# Screening crystals of three elements for a chosen value of the effective electron mass

Which of 12 crystals of three elements has an effective electron mass of 0.19 mₑ, within 0.03 mₑ, is settled here by calculating the candidates one after another with WC in SIESTA 5.4.2. The crystal structures had been relaxed beforehand with r2SCAN. Values of the band gap, known from earlier calculations, are collected below for all candidates.

\begin{tabular}{lr}
\hline
candidate & band gap (eV) \\
\hline
Mg4ZnO5 (C2/m) & 3.60 \\
Al5BN6 (R3) & 4.55 \\
Zn5Te3Se2 (Cm) & 1.11 \\
Si5GeN8 (Cc) & 4.26 \\
Cd5Te3Se2 (Cm) & 0.46 \\
SiPbO3 (Amm2) & 1.31 \\
HfWO5 (Pm) & 1.47 \\
NbRhGe (half-Heusler) & 0.64 \\
Zr3HfO8 (C222) & 3.86 \\
PbTiO3 (Amm2) & 1.95 \\
Na3AlF6 (Fm-3m) & 6.23 \\
CsHgF3 (cubic perovskite) & 1.00 \\
\hline
\end{tabular}

Earlier results for crystals of three elements show that those with a larger band gap mostly have a larger effective electron mass. This guides the choice among the candidates. For Mg4ZnO5, the first candidate, the effective electron mass comes out as 0.32 mₑ. The result is too high, so the next candidate should have a smaller band gap: PbTiO3, at 1.95 eV, which gives 0.84 mₑ. The result for PbTiO3 moved away from the target, against the rule of thumb, so band gap is not all that counts. The search continues. Next comes Cd5Te3Se2, chosen for its smaller band gap of 0.46 eV because the last result was too high, and it yields 0.05 mₑ. According to a linear estimate from the last two results, the target lies at a band gap of about 0.72 eV. Among those left, NbRhGe is nearest (0.64 eV) and gives 0.20 mₑ. Since the result is close enough to the target of 0.19 mₑ, this is the crystal sought, found after four runs.